**Finding the thickness of a film with (111) faces that gives TaCo3 (Cu3Au type) its wanted density of states near the Fermi level**

At which thickness of a film with (111) faces does the density of states near the Fermi level of TaCo3 (Cu3Au type) reach 1.88 states/eV per atom, within 0.02 states/eV per atom? Calculations with PBEsol in VASP answer this. The available runs use 4.1, 6.2, 8.3 and 10.4 Å, and nothing lies in between.

At 8.3 Å, the first calculation yields 1.59 states/eV per atom. Too low, and with only one run we cannot yet choose a direction. At 6.2 Å, the second run yields 1.77 states/eV per atom. Still not far enough, so the search moves further to 4.1 Å, which gives 1.88 states/eV per atom. That is close enough to the target of 1.88 states/eV per atom, and the search ends here.